Using VASP with MS2, several runs were made to find the strain along [11-20] under uniaxial stress at which Sb (R-3m) has a volume per atom of 29.396 Å³, allowing a difference of 0.008 Å³. Only a fixed set of settings is available for the runs, namely -1, -0.5, 0, +0.5 and +1 %.

The value at 0 %, the first setting tried, is 29.311 Å³. Because stretching a crystal usually gives it more volume, and the value at this point is too low, it makes sense to move to +1 %. This run gave 29.393 Å³. This result is close enough to the target of 29.396 Å³, and the search stops after two runs.